Calculations with MACE-MPA-0 in MACE are used to find the strain along [0001] under uniaxial stress at which Hf2NbO6 (P-3m1) has a mean nearest-neighbour distance of 2.1511 Å, to within 0.0020 Å. Calculations are available for -3.6, -2.4, -1.2 and 0 % only.

Starting at 0 %, a value of 2.1864 Å is obtained. It is known that stretching a crystal usually moves its atoms apart. As the current value is too high, -2.4 % is run next and gives 2.1675 Å. The target is estimated at about -4.5 % by a straight line through the last two points. A run at -3.6 %, the nearest available setting, gives 2.1509 Å. This is within the tolerance, and the search is ended.